Locating a desired mean nearest-neighbour distance among crystals that contain hafnium

The question here is which of 14 crystals that contain hafnium has a mean nearest-neighbour distance of 1.943 Å, within 0.030 Å. I calculated the mean nearest-neighbour distance for one candidate at a time with PBEsol in VASP. The candidates and their known mean atomic masses are as follows.

| candidate | mean atomic mass (u) |
|---|---|
| Zr3HfNb2N6 (P3m1) | 60.17 |
| Hf2TiGeO8 (P-42m) | 50.46 |
| CaHfCd2Sn4 (P4/mmm) | 114.78 |
| HfZnCu2S4 (I-42m) | 62.40 |
| HfTiH4 (P4/nmm) | 38.40 |
| HfCrCuSe4 (P2/m) | 87.13 |
| ScHf3N4 (Pm-3m) | 79.56 |
| ZrHfSO (P3m1) | 79.44 |
| HfP2S6 (Fdd2) | 48.09 |
| Hf3V3C4 (P3m1) | 73.63 |
| ZrHf3O8 (I-42m) | 62.89 |
| Hf2Ti3N5 (C2/m) | 57.06 |
| HfSi2C3 (P3m1) | 45.12 |
| Hf2V2SiGe (P4mm) | 93.26 |

For crystals that contain hafnium, earlier results indicate that the mean nearest-neighbour distance is mostly larger where the mean atomic mass is higher. I chose the candidates accordingly.

I began with Hf3V3C4, which gave 2.111 Å. The value was too high. ZrHf3O8 has a lower mean atomic mass (62.89 u) and gave 2.059 Å. From the last two results, a linear estimate pointed to a mean atomic mass of about 38.93 u. Among the remaining candidates, HfTiH4 was closest, with 38.40 u, and its result was 1.951 Å. The calculation for HfTiH4 gave 1.951 Å, which meets the target of 1.943 Å.